### The density of states near the Fermi level of Zr7HfN8 (C2/m) as a function of share of N replaced by C

For Zr7HfN8 (C2/m), the share of N replaced by C is sought at which the density of states near the Fermi level equals 0.18 states/eV per atom to within 0.01 states/eV per atom. The calculations employ r2SCAN and were run in VASP 6.6.1. The runs are restricted to 0, 37.5, 62.5, 75 and 100 %, and no other settings are available.

The initial run was made at 62.5 % and produced 0.21 states/eV per atom. To determine the direction of change, given that the value is too high, a second run was made at 0 %. It produced 0.31 states/eV per atom. A straight line through the last two runs reaches the target at about 81 %. The nearest available setting is 75 %, which gave 0.18 states/eV per atom. The result is within the tolerance, so no further runs are required.